**Which of the crystals of three elements has the wanted minimum direct gap**

Which of 15 crystals of three elements has a minimum direct gap of 0.633 eV, within 0.090 eV? The minimum direct gap is calculated with TM in VASP 6.6.1, one candidate at a time.

Earlier calculations give the formation energy for each candidate. The values are listed below.

| candidate | formation energy (eV/atom) |
|---|---|
| ZnGeSb2 (I-42d) | 0.07 |
| NbCuN2 (R-3m) | -0.42 |
| HfTiO4 (I4_1md) | -3.34 |
| Zr2N2O (I4/mmm) | -2.12 |
| ZrGeO3 (cubic perovskite) | -2.12 |
| ScIn5N6 (P3m1) | -0.26 |
| MgCuP (P4/nmm) | -0.44 |
| NbAgN2 (R-3m) | -0.35 |
| TaCu3Se4 (P-43m) | -0.20 |
| MgWO4 (P2/c) | -2.48 |
| LiInSe2 (R-3m) | -0.87 |
| HfGeO3 (cubic perovskite) | -2.23 |
| MgSiAs2 (I-42d) | -0.30 |
| SrSiAs2 (I-42d) | -0.66 |
| Ga2AsP (R3m) | -0.33 |

For crystals of three elements, formation energy and minimum direct gap mostly move in opposite directions in earlier results. A higher formation energy thus points to a smaller minimum direct gap. This rule is limited to crystals of three elements. First comes ZrGeO3. The calculated minimum direct gap is 1.794 eV. This is too high. The next candidate should have a higher formation energy. SrSiAs2, at -0.66 eV/atom, gives 0.769 eV. A straight line through the two latest results hits the target at a formation energy of roughly -0.47 eV/atom. The best match left is MgCuP with -0.44 eV/atom. Its value is 0.656 eV. The result matches the target within the tolerance. The search ends with this crystal after three runs.